# AlNiCu (Imma): pressure required for a given density

Task: find the pressure that brings the density of AlNiCu (Imma) to 7.072 g/cm³ (tolerance 0.010 g/cm³). Method: LDA, program: CP2K 2026.2. Runs can be carried out at 0, 1.5, 3, 4.5 and 6 GPa and at no other setting.

First run: 4.5 GPa, result 7.123 g/cm³. The value so far is too high. Since pressure raises the density, the next run uses 3 GPa. It gives 7.069 g/cm³.

This meets the target: at 3 GPa, the value is 7.069 g/cm³. The search took two runs. An exact value of 7.072 g/cm³ corresponds, by interpolation, to about 3.08 GPa.